This search looked for a shear modulus of 89 GPa, within 2 GPa, among 11 crystals that contain aluminium. The shear modulus was computed candidate by candidate with r2SCAN in the unnamed plane-wave code. For reference, the candidates' formation energies from earlier calculations were as follows.

```
candidate   structure  formation energy (eV/atom)
ScAlIn2N4       P-42m                      −0.864
AlGaIn2P4          Cm                      −0.491
AlGa2In3N6       P31m                      −0.442
Al4SbAs2P       P-42m                      −0.527
Sc4AlRu3        Im-3m                      −0.582
Al3CoNiPt        P4mm                      −0.721
Y2Sc3AlN6          C2                      −1.854
Al3CuP2Se2      P-4m2                      −0.745
LiAlSi         P4/nmm                      −0.173
Ti3Al2Mo3         R32                      −0.290
AlGaInP3         Imm2                      −0.529
```

The search drew on earlier results for crystals that contain aluminium, in which a higher formation energy mostly coincided with a lower shear modulus.

1. The search began with Al4SbAs2P, which gave 42 GPa.
2. Below target, so the search moved to a lower formation energy: Y2Sc3AlN6 (−1.854 eV/atom) gave 117 GPa.
3. Above target, so the search moved to a higher formation energy: ScAlIn2N4 (−0.864 eV/atom) gave 62 GPa.

Across three runs, the closest result was 62 GPa, obtained for ScAlIn2N4. The search rule and these results indicated that the wanted crystal should have a formation energy between −1.854 eV/atom and −0.864 eV/atom. None of the untried candidates fell between these values, so the search ended without a match.